This section determines the pressure for which Cd (hcp) attains a density of 9.9 g/cm³, to within 0.1 g/cm³, using PBEsol calculations in VASP 6.6.1. It should be kept in mind that the runs are restricted to the settings 0, 2, 4 and 8 GPa.

The search begins at 2 GPa, where the result is 9.2 g/cm³. Pressure raises the density, as is known from physics. With the current value too low, this fixes the side on which the next setting lies, and 8 GPa was therefore run. Its result was 9.9 g/cm³. This result lies close enough to the target, so no further runs are needed.